# Matching a target volume per atom within crystals that contain bismuth

The aim was to identify which of 10 crystals that contain bismuth had a volume per atom of 24.866 Å³ within 0.600 Å³. Candidates were calculated one after the other with PBEsol in VASP 6.6.1.

The mean atomic mass, already known for every candidate, is listed in the following table.

```
candidate  structure  mean atomic mass (u)
AgBiF4        Pmn2_1                 65.47
LiTa2BiN4      I-4m2                 79.23
AgBi       rock salt                158.43
InBi            P2/m                161.90
Ca2TaBiO6     P4/mmm                 56.61
AgBiO3           R-3                 72.97
CaCoNiBi2      I-4m2                115.13
AuBiSeO          R3m                125.23
LiBiSe2          R3m                 93.47
ZnCu6Bi        P-6m2                 81.95
```

Earlier results for crystals that contain bismuth showed that those with a higher mean atomic mass mostly had a larger volume per atom. This trend guided the choice of candidates.

1. The first candidate was AgBiO3, with a calculated volume per atom of 14.409 Å³.
2. The result fell short of the target, so a candidate with a higher mean atomic mass was calculated next. For AuBiSeO, with 125.23 u, the result was 19.073 Å³.
3. Since the value fell short of the target, the next candidate was chosen with a higher mean atomic mass. The calculation for AgBi (158.43 u) yielded 24.858 Å³.

The result met the target of 24.866 Å³ within the tolerance, and this crystal was taken as the one sought.